Selection of a crystal with a given mean nearest-neighbour distance from crystals of two elements

A mean nearest-neighbour distance of 2.8750 Å, to within 0.0200 Å, is sought among 11 crystals of two elements. One candidate at a time is calculated with PBEsol in GPAW 26.7.0. For each candidate, the mean atomic mass is available in advance, as shown below.

\begin{tabular}{lr}
\hline
candidate & mean atomic mass (u) \\
\hline
GeSn (Imm2) & 95.7 \\
Cs2Te (antifluorite) & 131.1 \\
Li2Au5 (C2/m) & 142.7 \\
Ni2Si (P6\_3/mmc) & 48.5 \\
NbAl (C2/m) & 59.9 \\
Zr5Sn3 (P6\_3/mcm) & 101.5 \\
In4Cu (C2/m) & 104.6 \\
PtSn2 (fluorite) & 144.2 \\
YBi (rock salt) & 148.9 \\
AlHg (WC type) & 113.8 \\
NiW (P4/mmm) & 121.3 \\
\hline
\end{tabular}

The choice is guided by earlier results for crystals of two elements, in which the mean nearest-neighbour distance is mostly larger where the mean atomic mass is higher.

The first candidate is Cs2Te, and its mean nearest-neighbour distance comes out as 3.8059 Å.

Since the result is too high, a lower mean atomic mass is required. The candidate NbAl (59.9 u) gives 2.7778 Å.

Since the result is too low, a higher mean atomic mass is required. The candidate GeSn (95.7 u) gives 2.6082 Å.

For GeSn, the rule of thumb fails, as the result departs from the target. Other factors besides the mean atomic mass must play a part, and the search proceeds. As the value lies below the target, AlHg is selected, having a higher mean atomic mass of 113.8 u. It gives 2.9223 Å.

A straight line through the last two results puts the target at a mean atomic mass of about 111.1 u. Of the candidates left, In4Cu comes nearest, at 104.6 u. It gives 2.8550 Å.

Accordingly, In4Cu is the crystal sought, its value of 2.8550 Å meeting the target of 2.8750 Å.